Which of 10 crystals of space group C2/m had a band gap of 1.9 eV, within 0.1 eV? We calculated one candidate after another with LDA in CP2K. The structures had been relaxed beforehand with PBE+D3(BJ).

The table gives the mean atomic mass of each candidate, known in advance.

<table>
<tr><th>candidate</th><th>mean atomic mass (u)</th></tr>
<tr><td>VSnSe4</td><td>81</td></tr>
<tr><td>AgSO3F</td><td>34</td></tr>
<tr><td>Bi2Sb4Te9</td><td>137</td></tr>
<tr><td>Sb2Te2S</td><td>106</td></tr>
<tr><td>InS</td><td>73</td></tr>
<tr><td>YCl3</td><td>49</td></tr>
<tr><td>InSbTe3</td><td>124</td></tr>
<tr><td>AlB3N4</td><td>14</td></tr>
<tr><td>SiSn3S8</td><td>53</td></tr>
<tr><td>AlB3As4</td><td>45</td></tr>
</table>

Earlier results for crystals of space group C2/m showed that those with a higher mean atomic mass mostly had a smaller band gap, and this guided the choice.

1. The first candidate was VSnSe4, with a band gap of 0.0 eV.
2. The result was below the target, so AlB3N4 came next, at a lower mean atomic mass of 14 u. It gave 1.9 eV.

This was the crystal being looked for, and the search ended there.